# The minimum optical phonon frequency across crystals that contain magnesium and how to hit a target

Using the unnamed code with PBEsol, we calculate the minimum optical phonon frequency of 12 crystals that contain magnesium one at a time until one comes within 3.00 cm⁻¹ of 23.84 cm⁻¹. The mean atomic mass is already known for each candidate and is listed below.

```
candidate      structure  mean atomic mass (u)
MgCu2SiSe2S2        Fmm2                    50
MgZnO2              C2/m                    30
MgHg4S5            I-4m2                    99
MgZr2As3Cl        P4/mmm                    67
MgTi2PbO6           Pmm2                    42
Mg2ZnCdO4             Pm                    36
MgZn3SeS3           P3m1                    49
Mg2Hg2TeSe3          R3m                   102
MgHfSe3              R-3                    88
MgHfTiO5            Amm2                    41
MgSnAsP       I2_12_12_1                    62
MgGeBi2            I-42d                   129
```

The choice is guided by earlier results for crystals that contain magnesium: those whose mean atomic mass is higher mostly have a minimum optical phonon frequency that is lower.

The search opens with MgZnO2, and its minimum optical phonon frequency is 125.53 cm⁻¹.

The last result is too high, which points to a crystal with a higher mean atomic mass. For MgGeBi2, with 129 u, we get 12.60 cm⁻¹.

Too low, so a lower mean atomic mass is called for. The next choice is Mg2Hg2TeSe3, at 102 u, and it yields 18.00 cm⁻¹.

The last two results, joined by a straight line, suggest a mean atomic mass of about 73 u. The closest remaining match is MgZr2As3Cl, with 67 u, giving 47.66 cm⁻¹.

From a linear estimate based on the last two results, the target lies at a mean atomic mass of about 95 u. Among those left, MgHg4S5 is nearest (99 u) and gives 23.87 cm⁻¹.

This crystal fits the target of 23.84 cm⁻¹, which ends the search.